To find the pressure for which the density of Ta2NbW2C5 (R-3m) is 14.106 g/cm³ (within 0.020 g/cm³), I ran a series of PBEsol calculations in Quantum ESPRESSO. Only 0, 2.5, 5, 7.5 and 10 GPa can be used as settings.

Starting at 0 GPa, I obtain 13.737 g/cm³. At this point the result was too low. It is known that pressure raises the density, so the next run used 2.5 GPa and gave 13.832 g/cm³. A straight line through the last two runs reaches the target at about 9.7 GPa. The nearest available setting is 10 GPa, which gives 14.106 g/cm³. This falls within the tolerance, which ends the search after three runs.

For reference, all of these runs are collected in the following table in the order I made them.

| pressure (GPa) | density (g/cm³) |
|---|---|
| 0 | 13.737 |
| 2.5 | 13.832 |
| 10 | 14.106 |